Aim: find the biaxial strain in the (001) plane at which RbAlCuN2 (P-4m2) has a mean nearest-neighbour distance of 2.1849 Å (tolerance 0.0008 Å). Method: MACE-MPA-0, run in MACE. Possible settings for the runs: -1, -0.5, 0, +0.5 and +1 % only.

The first calculation, at 0 %, comes out at 2.1924 Å. −1 % next, because the value is too high and stretching a crystal usually moves its atoms apart. Result: 2.1845 Å. That meets the target of 2.1849 Å within tolerance. No further runs needed. Interpolated between runs: 2.1849 Å exactly at roughly −0.949 %.